The question for GaBS2 (P-6m2) is at which biaxial strain in the (0001) plane its minimum direct gap reaches 2.22 eV, within 0.03 eV. We are answering it with rev-vdW-DF2 calculations in VASP. The available settings are -2.4, -1.2, 0, +1.2 and +2.4 %, and nothing in between can be run.

Starting from 0 %, we get 2.43 eV. That is too high, and one run doesn't tell us which way to go, so we tried +1.2 % next. It gives 2.23 eV. That is within the tolerance, so the search ends here after two runs.